**Effect of biaxial strain in the (100) plane on the volume per atom of ZnCdSi2As4 (I-4)**

The question is which biaxial strain in the (100) plane brings the volume per atom of ZnCdSi2As4 (I-4) to 22.788 Å³, within 0.040 Å³. It is answered with PBE0 in the unnamed code. The data set covers -1, 0, +1 and +2 % and no other settings.

Run 1 is at −1 %. The result is 22.527 Å³.

The value so far is too low. Since stretching a crystal usually gives it more volume, the next run uses 0 %. It gives 22.772 Å³. That is within the tolerance. In total the search took two runs.